At which share of O replaced by S does the density of Na4SiGeO6 (Cm) come to 2.16 g/cm³, to within 0.03 g/cm³? This question is addressed through SevenNet-l3i5 calculations carried out in SevenNet. Only the settings 0, 16.7, 66.7, 83.3 and 100 % are open to calculation in the present work.

The initial run was made at 16.7 % and produced 2.68 g/cm³. To determine the direction of change, given that the value is too high, a second run was made at 83.3 %. It produced 2.18 g/cm³. This lies within the tolerance of the target, and the search is concluded after two runs.